## Reaching a target volume per atom in Cu3Sn (Pmmn) by varying the biaxial strain in the (001) plane

The task is to find the biaxial strain in the (001) plane that brings the volume per atom of Cu3Sn (Pmmn) to 13.92 Å³, within 0.01 Å³. Each run is a PBEsol calculation in the unnamed plane-wave code. Runs are available only at -0.8, 0, +0.8 and +1.6 %.

We begin at 0 %. The result is 13.83 Å³.

At this point the value is too low. A known fact helps here: stretching a crystal usually gives it more volume. It points the search toward +1.6 %. The value for +1.6 % is 13.96 Å³.

A linear estimate from the last two runs points to about +1.11 %. The closest setting we can use is +0.8 %. The result there is 13.90 Å³.

The target, 13.92 Å³, falls between the results for +0.8 % and +1.6 %. These two settings are neighbours. Neither run comes within the tolerance. +0.8 % is closest, with 13.90 Å³. Linear interpolation puts the target at about +1.07 %.